Finding the right share of Ho replaced by Y for a chosen lattice parameter a in HoN (rock salt)

The goal is a lattice parameter a of 4.8759 Å for HoN (rock salt), give or take 0.0010 Å. The question is what share of Ho replaced by Y gets there. We use PET-OMat-S calculations in UPET to find out. Runs were possible at a fixed set of settings only. These were 0, 25, 50, 75 and 100 %.

We start at 75 %. The result is 4.8969 Å.

That is too high. One run does not show which way to go, so we try 100 %. It gives 4.9040 Å.

Draw a straight line through the last two points. It reaches the target near 1 %. At 0 %, the nearest option, the result is 4.8755 Å.

The value is within the tolerance. No further runs are needed.